At which biaxial strain in the (10-10) plane does the volume per atom of Cr2AlC (P6_3/mmc) come to 10.42 Å³, to within 0.03 Å³? We answer this question with LDA calculations in CP2K 2026.2. Only the settings -2, -1, 0, +1 and +2 % may be used for runs. Intermediate values are not accessible.

Starting at -2 %, we obtain 10.17 Å³. Because stretching a crystal usually gives it more volume, a result that is too low tells us on which side of the current setting to look. The next run uses 0 % and yields 10.47 Å³. Since the target is bracketed by the runs at -2 % and 0 %, the next run is at -1 %, between the two. It gives 10.32 Å³. No available setting meets the target of 10.42 Å³. It lies between the results for the neighbouring settings -1 % and 0 %, but both fall outside the tolerance. The nearest result is that for 0 %, namely 10.47 Å³, and linear interpolation places the target at about -0.3 %.

All of the runs described so far are summarised below in the order of their execution.

| strain (%) | volume per atom (Å³) |
|---|---|
| -2 | 10.17 |
| 0 | 10.47 |
| -1 | 10.32 |